**Progress on adjusting biaxial strain in the (001) plane to bring the volume per atom of HfNbV2O8 (P2/m) to a target value**

We want to find the biaxial strain in the (001) plane at which the volume per atom of HfNbV2O8 (P2/m) comes to 10.778 Å³, to within 0.010 Å³, using LDA calculations in VASP 6.6.1. We can run the calculation at 0, +1.5, +3 and +4.5 %, but not at settings between these values.

A first run at 0 % yields 10.681 Å³. Our current value was too low. Physics helps here: stretching a crystal usually gives it more volume. That fixes the side of the next setting, +1.5 %, and the run there gave 10.777 Å³. That result falls inside the tolerance, and the search ends after two runs.